The aim is to find the strain along [1-100] under uniaxial stress at which the transverse strain of P (R-3m) reaches -0.31 % within 0.03 %. Each run uses r2SCAN+D3(BJ) in GPAW 26.7.0. Only the settings -1, -0.5, +0.5 and +1 % are available for calculation.

The search starts at +0.5 %, which gives -0.15 %. The last result was too high. The relevant physical fact is that a crystal that is stretched in one direction usually shrinks across it. Accordingly, +1 % was chosen next. This run gave -0.29 %. This is within the tolerance. The search is complete.